### Selecting from crystals of space group Cmcm a crystal with a chosen transverse speed of sound

We now seek, among 12 crystals of space group Cmcm, a crystal with a transverse speed of sound of 2.4 km/s, allowing 0.1 km/s. The transverse speed of sound is obtained with PBEsol in VASP 6.6.1 for one candidate after another. For each candidate, the volume per atom is already known from previous calculations, and the table below gathers them.

```
candidate,volume per atom (Å³)
AlSb,22.939
TiAl2,15.826
InSb,27.030
Sn,37.607
Ag2Se,21.673
Si3Ge,20.641
InI,34.655
MgZnHF3,10.758
TiSi2,13.914
MgVO3,13.858
SnSbClO2,17.515
YGa,23.151
```

Among crystals of space group Cmcm, a larger volume per atom has mostly gone together with a lower transverse speed of sound in earlier results, and the search makes use of this.

First we calculate Si3Ge, which gives 4.3 km/s.

This is too high, so the next candidate should have a larger volume per atom: InI, with a volume per atom of 34.655 Å³. It gives 1.4 km/s.

Joining the last two results by a straight line, we expect the target at a volume per atom of about 29.823 Å³. Among those left, InSb (27.030 Å³) is nearest and gives 1.7 km/s.

The value falls short, so we pick AlSb, whose volume per atom is smaller at 22.939 Å³. It yields 2.4 km/s.

This crystal is therefore the one we were looking for.